### Matching a wanted maximum zone-centre phonon frequency without LO shift within crystals of space group P3m1

The question is which of 14 crystals of space group P3m1 has a maximum zone-centre phonon frequency without LO shift of 482.3 cm⁻¹, within 20.0 cm⁻¹. I calculated the maximum zone-centre phonon frequency without LO shift one candidate at a time with PBEsol in Quantum ESPRESSO. The table below lists the volume per atom of every candidate, as known from earlier calculations.

| candidate | volume per atom (Å³) |
|---|---|
| MgZn3O4 | 11.81 |
| MgSnN2 | 14.09 |
| Hg3TeS2 | 28.37 |
| GaB2P3 | 14.12 |
| ZnBeTeSe | 22.14 |
| Zn2TeS | 23.43 |
| ZnHgSe2 | 25.49 |
| Al2GaSb3 | 28.90 |
| SiGe | 21.31 |
| HfMoSi | 17.31 |
| HfMoC | 13.80 |
| CsHfTlF6 | 18.23 |
| SiC3 | 8.05 |
| ZnCd2TeS2 | 25.79 |

I chose the next candidate using a trend from earlier results: for crystals of space group P3m1, a larger volume per atom mostly means a lower maximum zone-centre phonon frequency without LO shift.

1. I began with Zn2TeS. Its maximum zone-centre phonon frequency without LO shift comes out at 299.4 cm⁻¹.
2. The value is too low, so CsHfTlF6 is tried next for its smaller volume per atom of 18.23 Å³. It gives 575.2 cm⁻¹.
3. The straight line through the last two points hits the target around a volume per atom of 19.98 Å³. SiGe is closest among the rest, with 21.31 Å³, and gives 479.9 cm⁻¹.

That matches 482.3 cm⁻¹, so this is the crystal I was after, found in three runs.